We sought, among 13 crystals of space group C2, one with a maximum zone-centre phonon frequency without LO shift of 515.3 cm⁻¹, within 30.0 cm⁻¹. The maximum zone-centre phonon frequency without LO shift was calculated for one candidate at a time, using PET-OMAD-S in UPET. As a starting point, the following table gives the mean nearest-neighbour distance of each candidate from earlier calculations.

| candidate | mean nearest-neighbour distance (Å) |
|---|---|
| TiNbSi3Ge | 2.559 |
| In4SeS5 | 2.568 |
| Zn4SiSn3As8 | 2.435 |
| TaNb2P3 | 2.515 |
| V2AgBiO7 | 1.807 |
| Ga3In5Te8 | 2.844 |
| TiTaSi3Ge | 2.548 |
| Si2GeSn3N8 | 1.811 |
| Zn4SiPb3As8 | 2.453 |
| Si11Ge | 2.354 |
| Ge9Pb | 2.658 |
| ZrSi5Ge6 | 2.418 |
| TiVSi3Ge | 2.508 |

For crystals of space group C2, earlier results indicate that the maximum zone-centre phonon frequency without LO shift is mostly lower where the mean nearest-neighbour distance is larger. This served as a guide in the search.

1. Starting with Ge9Pb, we obtain a maximum zone-centre phonon frequency without LO shift of 182.2 cm⁻¹.
2. Being too low, the value calls for a smaller mean nearest-neighbour distance. For Si11Ge, with 2.354 Å, the result is 500.9 cm⁻¹.

This crystal is therefore the one sought, and the search ended after two runs.